Target: a minimum direct gap of 3.47 eV for Li5AgCl6 (C2/m), within 0.01 eV. The setting varied is biaxial strain in the (010) plane, and each run is carried out with LDA in GPAW. The workflow supports runs at the following settings only: -2, -1, 0, +1 and +2 %.

At 0 %, the initial run yields 3.52 eV.

The result exceeds the target. To establish the direction, a further run is made at +2 %, returning 3.47 eV. That is within the tolerance of the target value, and no further runs are needed.